This search covered 13 crystals of space group R3m and sought a lattice thermal conductivity at 300 K of 42.4 W/(m K), within 1.0 W/(m K). Each candidate was calculated individually with PBEsol using the unnamed plane-wave code.

The Debye temperature of each candidate, known from earlier calculations, is listed below.

| candidate | elastic Debye temperature (K) |
|---|---|
| Cd3Hg2Te5 | 149.5 |
| Ga7Sb6As | 261.6 |
| Ge11Sn3 | 290.4 |
| In5Sb4As | 199.2 |
| Zn5Te2Se3 | 250.0 |
| AlGa2In2As5 | 288.9 |
| Ga7Sb3As4 | 285.1 |
| Al4CdAs4Se | 325.4 |
| Al5As3P2 | 428.7 |
| GaIn6P7 | 306.2 |
| Ga5Sb4As | 263.6 |
| Al5Sb4As | 295.0 |
| Zn5Te2Se2S | 259.4 |

Previous results on crystals of space group R3m showed the Debye temperature and the lattice thermal conductivity at 300 K mostly rising together, those with a higher Debye temperature having a higher lattice thermal conductivity at 300 K. This guided the search.

The first candidate was Ge11Sn3, with a calculated lattice thermal conductivity at 300 K of 17.4 W/(m K). This result was too low, so a crystal with a higher Debye temperature was taken next: Al5As3P2, with 428.7 K, gave 42.0 W/(m K). The search among crystals ended here, as this candidate matched the target within the tolerance.